## Finding a target Fermi velocity among crystals that contain gold

The question was which of 9 crystals that contain gold had a Fermi velocity of 10.50 ×10⁵ m/s, within 0.10 ×10⁵ m/s. It was answered by LDA calculations in Quantum ESPRESSO, one candidate after another. The crystal structures had been relaxed with PBE+D3(BJ) before these calculations.

The mean atomic mass of every candidate was already known and is listed below.

| candidate | structure | mean atomic mass (u) |
|---|---|---|
| GaAuO2 | P4mm | 74.67 |
| AlAuO2 | P3m1 | 63.99 |
| GaAuSeS | Cm | 94.43 |
| ScAuO2 | P4mm | 68.48 |
| AlAuO2 | P4/mmm | 63.99 |
| AuSbS2 | P4mm | 95.71 |
| InAuO2 | P4mm | 85.95 |
| InAuO2 | P3m1 | 85.95 |
| AlAuPCl | R3m | 72.59 |

For crystals that contain gold, earlier results indicated that the Fermi velocity is mostly higher where the mean atomic mass is higher. This was used to pick candidates.

The search started from InAuO2 (P3m1), which gave 1.12 ×10⁵ m/s. To raise the value, a higher mean atomic mass was needed. AuSbS2, with a mean atomic mass of 95.71 u, came next and gave 10.46 ×10⁵ m/s. With this, the crystal matching 10.50 ×10⁵ m/s had been found, after two runs.